**A crystal with the target maximum zone-centre phonon frequency without LO shift among crystals of three elements**

The aim of this search is a maximum zone-centre phonon frequency without LO shift of 807 cm⁻¹ within 30 cm⁻¹ among 13 crystals of three elements. The maximum zone-centre phonon frequency without LO shift of each candidate was calculated individually with PBEsol in VASP.

The table below gives the mean nearest-neighbour distance of every candidate, taken from earlier calculations.

```
candidate,mean nearest-neighbour distance (Å)
RbInTe2 (I4/mcm),3.039
LiNbO2 (P6_3/mmc),2.110
AlGaRu2 (Heusler),2.583
Ag2PtF6 (P-3m1),2.083
CoAuSn4 (P4/mmm),2.719
Ti3Cu2Mo (P4/mmm),2.640
HfSiO4 (I4_1/a),1.737
CdSnO3 (C2/m),2.050
Al2PtIr (P4/mmm),2.616
LiAl2Ni (Heusler),2.526
Zn3CdSe4 (P-43m),2.475
AlCu2Ag (Heusler),2.598
In2TlP3 (P3m1),2.555
```

Earlier results for crystals of three elements show that those with a larger mean nearest-neighbour distance mostly have a lower maximum zone-centre phonon frequency without LO shift. I used this to guide the choice of the next candidate.

1. The maximum zone-centre phonon frequency without LO shift of AlCu2Ag, the first candidate, is 249 cm⁻¹.
2. Since the result falls short of the target, the next candidate has a smaller mean nearest-neighbour distance. I took HfSiO4 (1.737 Å) and obtained 886 cm⁻¹.
3. Because this is too high, I picked CdSnO3 next, with a larger mean nearest-neighbour distance (2.050 Å). The calculation yields 687 cm⁻¹.

Based on the results so far and the rule that guided the search, the crystal I was looking for should have a mean nearest-neighbour distance between 1.737 Å and 2.050 Å. None of the candidates I had not yet tried falls in that range, so I ended the search after three runs. The closest result was that of HfSiO4, with 886 cm⁻¹.